**Crystals that contain silver: finding a crystal by its formation energy**

Which of these 11 crystals that contain silver reaches a formation energy of -0.0813 eV/atom? A miss of up to 0.0200 eV/atom is allowed. We compute the formation energy of one candidate after another, using r2SCAN in GPAW. For each candidate we already have the mean atomic mass:

| candidate | mean atomic mass (u) |
|---|---|
| Al5Cu4Ag (C2/m) | 49.70 |
| InAgSe2 (I-42d) | 95.16 |
| CuAgHgPbS4 (I-4) | 88.43 |
| LaAg2 (P6/mmm) | 118.22 |
| CuAgAu3Sn3 (P3m1) | 139.81 |
| CuAgGeS3 (Cm) | 56.70 |
| AlAgTeS (C2) | 73.63 |
| Cu3AgGe2S6 (P1) | 53.01 |
| Ag3Bi2AsSe6 (P-3m1) | 107.53 |
| CuAgHgGeTe4 (Ama2) | 119.38 |
| AgAu2Sn (Amm2) | 155.13 |

We use a rule from earlier results for crystals that contain silver. A higher mean atomic mass usually comes with a higher formation energy. This guides the choice.

1. Our first choice is CuAgAu3Sn3. The calculation gives -0.0448 eV/atom.
2. This is above the target. Next comes CuAgHgGeTe4, whose mean atomic mass is lower: 119.38 u. It gives -0.0929 eV/atom.

The search ends here. This crystal is the one.